The question addressed is at which shear strain between [100] and [010] the maximum zone-centre phonon frequency without LO shift of AuPd2 (Immm) comes to 175.9 cm⁻¹, within 0.4 cm⁻¹. It is answered with EAM calculations in LAMMPS. The available settings are limited to 0, +2.25, +4.5 and +6.75 %.

The search is started at 0 %, where 167.0 cm⁻¹ is obtained.

The first run was made at one end of the available settings, and its value was too low. Only settings on one side remain, so +4.5 % was run next. It gave 170.7 cm⁻¹.

As the last step fell short, the search continues in the same direction at +6.75 %, where 175.7 cm⁻¹ is found.

The result is close enough to 175.9 cm⁻¹, so the search is ended. In total, three runs were made.

The runs described above are collected in the following table in chronological order.

```
strain (%)  max. phonon at Γ, no LO shift (cm⁻¹)
0                                          167.0
4.5                                        170.7
6.75                                       175.7
```